Calculations with PBEsol in VASP 6.6.1 are made for one candidate at a time, to find which of 16 crystals that contain antimony has a density of 7.456 g/cm³ within 0.200 g/cm³.

For every candidate, the mean atomic mass is already available, as listed below.

\begin{tabular}{lrr}
\hline
candidate & structure & mean atomic mass (u) \\
\hline
Sn2PbSb4 & P1 & 133 \\
CdSiSb2 & P-4m2 & 96 \\
InSbSe4 & C2 & 92 \\
NbHg2Sb3 & Cmmm & 143 \\
Mg3BiSb & Cm & 81 \\
Cs3SbF6 & I4mm & 63 \\
Ga2SbP3 & R-3m & 59 \\
Cu3SbS4 & I-42m & 55 \\
ReSb & zinc blende & 154 \\
PbSb & rock salt & 164 \\
In2SbAs & P1 & 107 \\
AlGa3Sb4 & Amm2 & 90 \\
CaSb2 & P2\_1/m & 95 \\
La4Ag3AuSb8 & P-42m & 128 \\
BaZnSbF & P4/nmm & 86 \\
GeSb2Te4 & P2/m & 118 \\
\hline
\end{tabular}

It is known from earlier results for crystals that contain antimony that the density is mostly higher when the mean atomic mass is higher. The search is directed accordingly.

AlGa3Sb4 is calculated first and yields 5.228 g/cm³. The result falls short of the target, and a candidate with a higher mean atomic mass is therefore chosen, namely Sn2PbSb4 (133 u). It yields 7.344 g/cm³. The target value of 7.456 g/cm³ is reached with this crystal, after two runs in total.